Calculations with rSCAN in VASP seek the pressure at which the mean nearest-neighbour distance of SrTiO3 (cubic perovskite) equals 2.0837 Å, within 0.0030 Å. Runs can be made at 0, 5, 10 and 20 GPa only.

The search starts at 20 GPa. This gives 2.0559 Å.

So far the value was too low. The search moved to 10 GPa because pressure usually brings the atoms closer together. This run gave 2.0831 Å.

The result lies within the tolerance. No further runs were needed.